Tuning the maximum zone-centre vibration frequency of HgS (zinc blende) by adjusting the share of Hg replaced by Cd

Which share of Hg replaced by Cd gives HgS (zinc blende) a maximum zone-centre vibration frequency of 279.0 cm⁻¹, within 0.4 cm⁻¹? To find out, we ran PET-OMAD-S calculations in UPET at several settings. The calculations are restricted to the following settings: 0, 25, 50, 75 and 100 %.

A first calculation at 0 % gives a value of 269.2 cm⁻¹. The starting setting was at one end of the range, and the value it produced is too low. This leaves only settings on one side to try. We therefore continue with 25 %, which yields 274.8 cm⁻¹. From a straight line through the latest two values, the target falls at roughly 44 %. Running the nearest setting, 50 %, gives 277.0 cm⁻¹. Based on a linear estimate through the last two runs, the target should lie at about 73 %. At 75 %, the nearest available setting, the result is 278.0 cm⁻¹. Drawing a straight line through the two most recent points gives roughly 100 % for the target. The closest setting we can use is 100 %, and it yields 279.1 cm⁻¹. The result is close enough to the target of 279.0 cm⁻¹, and the search stops after five runs.

The complete set of runs, in order of execution, is given in the table that follows.

```
share replaced (%),max. vibration at Γ (cm⁻¹)
0,269.2
25,274.8
50,277.0
75,278.0
100,279.1
```